Screening crystals of three elements for a particular formation energy

Calculations with r2SCAN in VASP are used to identify which of 11 crystals of three elements reaches a formation energy of -0.88 eV/atom, within 0.07 eV/atom. The candidates are treated one at a time.

For each candidate, the mean nearest-neighbour distance is already known from previous calculations:

```
candidate,structure,mean nearest-neighbour distance (Å)
YSc5N6,P-3m1,2.28
Pb4Te3Se,Pmmm,3.19
CdSiO3,R-3c,1.90
TiSnS4,P-4m2,2.46
Ir3WO8,P2/m,1.97
AlSiP,P3m1,2.33
Zn4Se3S,P3m1,2.41
Zr3WN4,P-6m2,2.22
Mg3TeSe2,P6_3mc,2.61
Zr6GaTe2,P-62m,2.87
Hg6Sb3As,R-3m,2.83
```

Among crystals of three elements, previous calculations indicate that a larger mean nearest-neighbour distance usually goes with a higher formation energy. This trend informs which candidate to examine next.

Calculated first, Hg6Sb3As has a formation energy of 0.26 eV/atom. The last result lies above the target, which points to a crystal with a smaller mean nearest-neighbour distance. Zr3WN4, at 2.22 Å, produces -1.43 eV/atom. The target should lie near a mean nearest-neighbour distance of 2.42 Å, by a straight line through the last two results. Zn4Se3S has 2.41 Å, the nearest value left. The calculation gives -0.87 eV/atom. This crystal fulfils the requirement, and no further candidates need to be examined.